This section describes how I searched for the share of Si replaced by Pb at which the density of LaZn3Si2 (P6/mmm) equals 6.0 g/cm³ within 0.1 g/cm³, with calculations at the r2SCAN level in VASP. Only 0, 25, 50, 75 and 100 % can be used as settings.

The first run, at 25 %, gives 6.8 g/cm³. The first result exceeds the target. To find out which way to go, I made a second run at 0 % and obtained 6.0 g/cm³. This is within the tolerance of the target, so I stopped the search here.